Biaxial strain in the (001) plane as a control on the c-axis Drude plasma energy of CuPd (CsCl type)

We want the c-axis Drude plasma energy of CuPd (CsCl type) at 5.455 eV, within 0.020 eV. Calculations with PBE in VASP 6.6.1 tell us which biaxial strain in the (001) plane achieves this. Runs are available at -2.4, -1.2, +1.2 and +2.4 % and at no other setting, so the answer must be one of these.

We begin at +1.2 %, which gives 5.667 eV. That is too high, and one run does not show which way to go, so we try -1.2 %. It gives 5.612 eV.

The value approaches the target but does not reach it. At -2.4 %, further along, we get 5.459 eV. We are now within the tolerance, so no further run is needed. The search takes three runs in total.